**Finding a target change in volume per atom among silver-doped crystals**

The target is a change in volume per atom of −1.332 %, with a tolerance of 0.200 %, among 16 silver-doped crystals. Each candidate is calculated separately with PBE in VASP 6.6.1. Earlier calculations give the distance to the site's neighbours for every candidate, listed below.

\begin{tabular}{lrrr}
\hline
candidate & crystal structure & defect & mean distance to neighbours (Å) \\
\hline
MnSe & NiAs type & Ag-doped, cell of 36 atoms & 2.7798 \\
AlCu & P4/mmm & Ag-doped, cell of 32 atoms & 2.7581 \\
NaCuO2 & C2/m & Ag-doped, cell of 24 atoms & 2.0045 \\
Mg3ZnO4 & Pm-3m & Ag-doped, cell of 32 atoms & 2.2725 \\
Mg3ZnF8 & Pmmm & Ag-doped, cell of 36 atoms & 2.2123 \\
Ca2LiMg & Heusler & Ag-doped, cell of 32 atoms & 3.3238 \\
MgZn2CdO4 & Pm & Ag-doped, cell of 32 atoms & 2.2344 \\
Au2Pb & cubic Laves & Ag-doped, cell of 24 atoms & 2.8568 \\
Ti2CdNiO6 & R3 & Ag-doped, cell of 40 atoms & 2.3371 \\
PtIr3 & Cmmm & Ag-doped, cell of 32 atoms & 2.7766 \\
InPt5P & P4/mmm & Ag-doped, cell of 28 atoms & 2.8751 \\
Rb2Mg2BiSb & P4mm & Ag-doped, cell of 24 atoms & 3.0169 \\
Pt & fcc & Ag-doped, cell of 27 atoms & 2.8094 \\
CoNi2RuSi8 & Cmmm & Ag-doped, cell of 24 atoms & 2.5448 \\
NaLiPt4 & F-43m & Ag-doped, cell of 24 atoms & 3.1076 \\
Mg4SiGeO8 & Ima2 & Ag-doped, cell of 28 atoms & 2.2534 \\
\hline
\end{tabular}

For silver-doped crystals, earlier results link a larger distance to the site's neighbours to a smaller change in volume per atom in most cases. This is used to pick the next candidate.

Starting with Ag-doped Rb2Mg2BiSb, the calculated change in volume per atom is −0.674 %. That is too high, so the next pick has a larger distance to the site's neighbours: Ag-doped NaLiPt4, with 3.1076 Å. It gives −0.456 %. The value for Ag-doped NaLiPt4 went away from the target despite its distance to the site's neighbours, so that property alone does not settle it. The search goes on from here. To bring the value down, the next candidate has a larger distance to the site's neighbours: Ag-doped Ca2LiMg (3.3238 Å). The result is −1.304 %. The value is acceptably close to −1.332 %, which makes this crystal the answer.